Out of 13 crystals that contain boron, we wanted the one whose band gap is 7.3 eV, give or take 0.2 eV. Each candidate was calculated in turn with PBEsol, using VASP. Previous calculations provide the mean nearest-neighbour distance of all candidates, as follows:

| candidate | mean nearest-neighbour distance (Å) |
|---|---|
| AlIn2B2Sb5 (C222_1) | 2.4572 |
| BaGaBO3F2 (P6_3/m) | 1.7697 |
| FeB (Cmcm) | 1.9642 |
| YSc2B3N6 (C2) | 1.5453 |
| Ga4B2As3N3 (Cm) | 1.9320 |
| BP (wurtzite) | 1.9524 |
| Li3BN2 (I4_1/amd) | 1.6904 |
| Ga2BP3 (Imm2) | 2.1037 |
| FeCoB2 (Imma) | 1.9465 |
| MgInB2C2 (Pmm2) | 1.9085 |
| Al3BAsP3 (Pmm2) | 2.2654 |
| AlGa2BP4 (R3m) | 2.2060 |
| BPO4 (I-4) | 1.4779 |

Earlier results for crystals that contain boron show that those with a larger mean nearest-neighbour distance mostly have a smaller band gap. That gives a sensible way to choose which candidate to try.

For the first run I took Ga4B2As3N3, and the result is 0.0 eV. This is less than the target, which points toward a smaller mean nearest-neighbour distance. BPO4, with 1.4779 Å, gives 7.3 eV. That is close enough to 7.3 eV, so the search stops with this crystal.